**Searching point defects in crystals that contain tungsten for a wanted value of substitution energy**

The exercise asked which of 11 point defects in crystals that contain tungsten had a substitution energy of 0.612 eV, within 0.100 eV. The substitution energy was calculated with optB88-vdW in CP2K, one candidate at a time.

The table below lists the distance to the site's neighbours of each candidate, taken from earlier calculations.

```
candidate   crystal structure                                                                 defect  mean distance to neighbours (Å)
HfWTe3S                  P3m1                                             In-doped, cell of 24 atoms                           2.7416
WS2                  P6_3/mmc                                             Lu-doped, cell of 24 atoms                           2.5491
TaWS4                   P-6m2                                             Nb-doped, cell of 24 atoms                           2.4851
Nb2WMoS8                 Pmm2                                             Ta-doped, cell of 24 atoms                           2.4641
WTe2                 P6_3/mmc                                             As-doped, cell of 24 atoms                           2.5577
W3MoTe2Se6               Pmm2                                             Sb-doped, cell of 24 atoms                           2.7923
W3MoTe4Se4                 Pm                                             As-doped, cell of 24 atoms                           2.6412
WMoTeSe3                   Cm                                             As-doped, cell of 24 atoms                           2.5500
NbWTe2S2                P-6m2                                             In-doped, cell of 24 atoms                           2.6745
TaWTe2Se2                P3m1                                             Sb-doped, cell of 24 atoms                           2.7732
WTeS                    P-3m1  As-doped, −2.25% biaxial strain in the (0001) plane, cell of 24 atoms                           2.5813
```

Earlier data on point defects in crystals that contain tungsten showed a larger distance to the site's neighbours mostly paired with a higher substitution energy. The next candidate was chosen with this in mind.

The search started with Sb-doped TaWTe2Se2. Its substitution energy was 1.819 eV. Being too high, the result led to the choice of In-doped NbWTe2S2, a crystal with a smaller distance to the site's neighbours of 2.6745 Å, which yielded 2.752 eV. For In-doped NbWTe2S2, the result went the wrong way despite the rule of thumb. Clearly distance to the site's neighbours was not all that mattered, and the search continued. Since the last result was too high, a candidate with a smaller distance to the site's neighbours was taken. For Nb-doped TaWS4 (2.4851 Å), −0.810 eV was obtained. According to a straight line through the two latest points, the target corresponded to a distance to the site's neighbours near 2.5607 Å. We chose As-doped WTe2, whose distance to the site's neighbours of 2.5577 Å came closest, and obtained 0.560 eV. This crystal fell within the tolerance, so the search was complete after four runs.